Objective: identify which of 10 crystals that contain cobalt has a formation energy of -1.08 eV/atom, within 0.06 eV/atom. The formation energy is calculated with PBE+U in VASP 6.6.1, one candidate at a time.

The table below gives the mean atomic mass of every candidate, which is known beforehand.

| candidate | structure | mean atomic mass (u) |
|---|---|---|
| Co2AgBiO4 | P4/nmm | 62.34 |
| BaCoAgF6 | Cc | 46.46 |
| Rb2KCo2O4 | Fdd2 | 43.54 |
| KCoO2 | I-42d | 32.51 |
| Sr2CoNi2F10 | C2/m | 36.10 |
| InFeCo3O6 | Cm | 40.31 |
| Co2SiO5 | Cmc2_1 | 28.24 |
| Tl2Co2O3 | P4_32_12 | 82.09 |
| Mg2ZnCo2O5 | P1 | 31.19 |
| K3CoNiO4 | Cmcm | 33.21 |

For crystals that contain cobalt, earlier results show that those with a higher mean atomic mass mostly have a higher formation energy. The next candidate is chosen on this basis.

Candidate 1: Sr2CoNi2F10. Result: -3.06 eV/atom. The last value is too low. Moving to a higher mean atomic mass, the next candidate is Tl2Co2O3, with 82.09 u. It gives -0.94 eV/atom. The result is above the target, so the next candidate has a lower mean atomic mass: Co2AgBiO4, at 62.34 u. It gives -1.09 eV/atom. This crystal is the one sought. The search is complete.